Here I look among 16 crystals that contain zinc for one with a minimum direct gap of 2.25 eV within 0.10 eV, calculating each candidate in turn with PBE+D3(BJ) in CP2K.

The table lists the mean atomic mass, which I already have for all candidates.

| candidate | mean atomic mass (u) |
|---|---|
| ZnSn3O4 (P4mm) | 61 |
| ZnS (P6_3mc) | 49 |
| CaZnAsI (Pmm2) | 77 |
| MgZn2O3 (P6_3mc) | 34 |
| ZnO (rock salt) | 41 |
| Mg3ZnO4 (Pm-3m) | 25 |
| MgZnO2 (Pmma) | 30 |
| ZnSiO3 (R-3) | 28 |
| ZnCd2SeS2 (P3m1) | 72 |
| Zn3SeS2 (I-4m2) | 57 |
| Mg3ZnO4 (P-43m) | 25 |
| ZnSnO3 (R-3) | 46 |
| MgZn2CdTe4 (Cm) | 97 |
| HgZnTe2 (P-4m2) | 130 |
| ZnSn5O6 (Pmm2) | 63 |
| Mg3ZnO4 (P4/mmm) | 25 |

In earlier results for crystals that contain zinc, the minimum direct gap is mostly smaller when the mean atomic mass is higher. This tells me which candidate to try. I begin with CaZnAsI and get a minimum direct gap of 1.59 eV. To bring the value up I need a lower mean atomic mass, so I calculate Zn3SeS2 (57 u) and find 1.71 eV. The result is below the target. Next I try ZnO, whose mean atomic mass is lower (41 u), and obtain 2.11 eV. A straight line through the last two results puts the target at a mean atomic mass of about 35 u. Of the crystals left, MgZn2O3 comes nearest (34 u), and it gives 1.32 eV. The value for MgZn2O3 moved the wrong way. The mean atomic mass is clearly not the only thing that counts, and I continue. Since that falls short, I pick Mg3ZnO4 (Pm-3m), with the lower mean atomic mass of 25 u. Its result is 3.30 eV. The straight line through the last two results crosses the target at a mean atomic mass of about 30 u. I therefore calculate MgZnO2 (30 u), which gives 2.22 eV. With this I have found the crystal for the target of 2.25 eV after six runs.